Here we search for one setting. What pressure brings the lattice parameter c of LaYAl2O6 (Imm2) to 5.2546 Å? We accept any result within 0.0040 Å. The runs use Quantum ESPRESSO with PBEsol. The answer must come from the settings we can actually run. Those are 0, 3, 6, 9 and 12 GPa, and only those.

We start at 0 GPa. The result is 5.3153 Å. So far the value is too high. Since pressure usually shortens the lattice parameters, the search moves to 6 GPa. That run gives 5.2724 Å.

A linear estimate gives about 8.5 GPa. We pick 9 GPa, the closest available setting. The run gives 5.2525 Å. That is within the tolerance, so the search ends.